### Finding the pressure that gives Co11Rh (Pmm2) a chosen lattice parameter b

The aim here is to find the pressure that gives Co11Rh (Pmm2) a lattice parameter b of 11.7500 Å, within 0.0200 Å. All runs use PET-OMat-S, in UPET. Runs are available only at 0, 5, 10, 15 and 20 GPa.

The first setting is 0 GPa. It gives 12.1155 Å.

The next run uses 10 GPa and gives 11.7617 Å. This choice follows from the last result, which was too high, and from the fact that pressure usually shortens the lattice parameters.

The target is met at 10 GPa, with 11.7617 Å. In total, two runs were made.